This example searches 15 crystals that contain antimony for an effective electron mass of 1.00 mₑ, within 0.04 mₑ. Using GPAW 26.7.0 with r2SCAN+D3(BJ), we calculate the candidates one by one.

Earlier calculations already give the minimum direct gap of each candidate, as listed in the table below.

```
candidate          minimum direct gap (eV)
InBi2SbTe6 (Cm)                        0.7
AgSbP2Se6 (C2)                         1.4
CuSbP2Se6 (C2)                         1.2
BiSbI6 (P312)                          2.2
Ge3Sb2O9 (P6_3/m)                      3.9
BiSb3Te2Se4 (Pm)                       0.7
BiSb3Te5Se (Cm)                        0.3
Bi3SbTe6 (Pm)                          0.6
BiSbTe3 (P2/m)                         0.5
Bi3SbTe4S2 (Cm)                        0.5
SbSI (Pnma)                            2.0
SbI3Cl8 (P-1)                          1.5
Al4Sb3As (P3m1)                        0.8
BiSbTe2Se (Pm)                         0.4
BiSbS2I2 (Pmn2_1)                      2.0
```

For crystals that contain antimony, a larger minimum direct gap has mostly gone together with a larger effective electron mass in earlier results. We use this to decide which candidate to try.

The first candidate is Bi3SbTe4S2, with an effective electron mass of 0.14 mₑ. That is too low, so the next candidate should have a larger minimum direct gap: BiSbI6, at 2.2 eV. It gives 0.40 mₑ. Below the target: a larger minimum direct gap is needed, and Ge3Sb2O9, at 3.9 eV, gives 1.02 mₑ. With this result the search ends: this crystal is the one that was looked for.